Pressure needed to reach a target minimum direct gap in Rb2O (antifluorite)

At which pressure does the minimum direct gap of Rb2O (antifluorite) reach 3.434 eV, within 0.020 eV? This is answered here by calculations with HSE06 in VASP 6.6.1. The runs were limited to 0, 0.5, 1, 1.5 and 2 GPa, and any answer has to be chosen from among these settings.

The first run, at 0.5 GPa, gives 3.395 eV. Too low so far. A second point is needed to see the direction, and the run at 1.5 GPa gives 3.575 eV. With the target bracketed by the runs at 0.5 GPa and 1.5 GPa, the next setting is 1 GPa, between them. This gives 3.488 eV. No available setting meets the target. Of the neighbouring settings 0.5 GPa and 1 GPa, whose results bracket 3.434 eV, neither is close enough, and 0.5 GPa comes nearest with 3.395 eV. Linear interpolation between them puts the target at about 0.71 GPa.